**Selecting from crystals that contain potassium by linear thermal expansion coefficient at 300 K**

Among 11 crystals that contain potassium, the search is for one with a linear thermal expansion coefficient at 300 K of 25.0 ×10⁻⁶/K within 0.7 ×10⁻⁶/K, using PET-OMAD-S calculations in UPET, one candidate at a time. Each candidate's bulk modulus, known from earlier calculations, appears in the following table.

| candidate | structure | bulk modulus (GPa) |
|---|---|---|
| KBi2 | cubic Laves | 30.5 |
| K2AgP | Cmcm | 23.5 |
| KSnSb | P6_3mc | 22.0 |
| K4ZnAs2 | R-3m | 15.4 |
| K4BrCl3 | Pm-3m | 17.3 |
| K4SeS | P4/mmm | 18.1 |
| K8SeS3 | Pm-3m | 19.1 |
| K3NaMg4Sb4 | I4mm | 23.7 |
| Rb3KI4 | Pm-3m | 10.5 |
| K3As | P6_3/mmc | 13.4 |
| KZnP | P6_3/mmc | 38.4 |

Guiding the choice is a trend seen in earlier results for crystals that contain potassium, where a higher bulk modulus mostly goes with a smaller linear thermal expansion coefficient at 300 K. The first candidate is K4SeS, with a linear thermal expansion coefficient at 300 K of 27.4 ×10⁻⁶/K. With the result too high, K8SeS3 is chosen for its higher bulk modulus of 19.1 GPa. It yields 27.0 ×10⁻⁶/K. The value lies above the target, so the search turns to a higher bulk modulus and takes KSnSb, at 22.0 GPa. This gives 25.0 ×10⁻⁶/K. Here the search stops, since this crystal meets the target within the tolerance.